To find out which share of Ti replaced by Hf gives Y4Ti3SnO14 (R-3m) a lattice parameter c of 17.9474 Å, within 0.0200 Å, we carry out a series of TPSS calculations in VASP. Calculations are available only at the following settings: 0, 33.3, 66.7 and 100 %.

A first calculation at 100 % yields 18.0998 Å.

Starting at the limit of the range, the first run gave too high a value. The remaining settings all lie on one side of it. Of these, 33.3 % comes next. Its run gives 17.8103 Å.

The last two runs, joined by a straight line, suggest about 65 %. We therefore try 66.7 %, the nearest available setting, which gives 17.9518 Å.

The result lies within the tolerance of the target value, so no further runs are needed.